The share of Sb replaced by P is sought at which the volume per atom of AlSb (zinc blende) comes to 20.36 Å³, within 0.40 Å³. The volume per atom is calculated with PET-OMAD-S in UPET 0.3.1. The admissible settings are 0, 25, 50, 75 and 100 %, and no others.

At 0 %, the first run gives 29.15 Å³. Since the first run already sat at an end of the range and came out too high, every remaining candidate lies on one side of it. Next: 25 %. Result: 26.68 Å³. The last two runs, joined by a straight line, put the target near 89 %. Run at 100 %, the closest available: 20.47 Å³. This is close enough to the target, and the search ends here after three runs.

Summary of runs in the sequence carried out:

```
share replaced (%)  volume per atom (Å³)
0                                  29.15
25                                 26.68
100                                20.47
```